GaInSe2 (R3m): finding the pressure that gives the wanted lattice parameter a

We calculate the lattice parameter a of GaInSe2 (R3m) with LDA in CP2K at several values of the pressure, and stop when it reaches 3.76 Å within 0.01 Å. We restrict the search to 0, 2, 4 and 6 GPa, since the setup allows runs at these settings only.

We start at 0 GPa and get 3.85 Å. The result so far is too high. Since pressure usually shortens the lattice parameters, the search moves to 4 GPa, which gives 3.76 Å. The result matches 3.76 Å within the tolerance, and the search stops after two runs.